## Finding the biaxial strain in the (001) plane that gives YS (rock salt) a target density

At which biaxial strain in the (001) plane does the density of YS (rock salt) reach 4.879 g/cm³, within 0.010 g/cm³? I answer this with PET-OMAD-S calculations in UPET 0.3.1. Only the settings -1.6, -0.8, 0, +0.8 and +1.6 % can be calculated here.

My first run is at 0 % and yields 4.943 g/cm³.
The last result was too high. Since stretching a crystal usually lowers its density, the target lies toward +0.8 %, and that run gave 4.872 g/cm³.
That is close enough to the target of 4.879 g/cm³, and the search ends here.